We want to find the share of Au replaced by Ag at which Au (fcc) has a lattice parameter a of 4.174 Å, give or take 0.001 Å. To find it, we run PBE in GPAW. Runs exist for 0, 25, 50 and 75 %. Those are the only settings we can pick from.

At 50 %, the first calculation comes out at 4.154 Å. We're below the target, and from one run we can't see which way to go. The next run, at 75 %, gives 4.148 Å. We moved away from the target, so the next run is on the other side, at 25 %, giving 4.163 Å. That went the right way without reaching the target. Going further, to 0 %, gives 4.174 Å. This result is within the tolerance, which ends the search.